The question is: what share of La replaced by Y brings the lattice parameter c of LaSe (rock salt) to 5.93 Å, to within 0.02 Å? The calculations use PBEsol in VASP. Runs can be done at 0, 33.3, 66.7 and 100 %, and at no other setting.

The first run, at 100 %, gives 5.69 Å. The result of the first run, made at the edge of the range of settings, was below the target. This leaves settings on one side only. Of these, 66.7 % is run next, with the result 5.82 Å. The linear estimate from the last two runs is about 39 %. At 33.3 %, the nearest available setting, the result is 5.93 Å. The result meets the target of 5.93 Å within the tolerance. The search stops here.